At which pressure does the mean nearest-neighbour distance of CoSbO3 (P4mm) reach 1.9168 Å, within 0.0008 Å? Calculations with PBEsol in VASP answer this. Only the values 0, 3, 6 and 9 GPa can be sampled in the calculations.

At 0 GPa, the first run gives 1.9275 Å. The last value was too high. It is known that pressure usually brings the atoms closer together. This points to 3 GPa as the next setting. The run gave 1.9215 Å. The last two runs, joined by a straight line, point to about 5.3 GPa. At 6 GPa, the nearest available setting, the result is 1.9163 Å. This is within the tolerance of the target. The search ends here.